At what biaxial strain in the (001) plane does the strain normal to the plane of Cu2Ag3Au3 (P-4m2) reach -2.4 %, within 0.4 %? Calculations with PBE in SIESTA 5.4.2 were used to find out. Bear in mind that we can only look at -3, -1.5, +1.5 and +3 %, since those are the settings for which runs can be done here.

At -3 %, the starting point, the result is 4.2 %. The value so far is too high. Since a crystal that is stretched in a plane usually gets thinner across it, the next setting to try is -1.5 %, which gives 2.0 %. A straight line through the last two runs reaches the target at about +1.5 %. The nearest available setting is +1.5 %, which gives -2.4 %. The search is finished: the result lies within the tolerance, reached in three runs.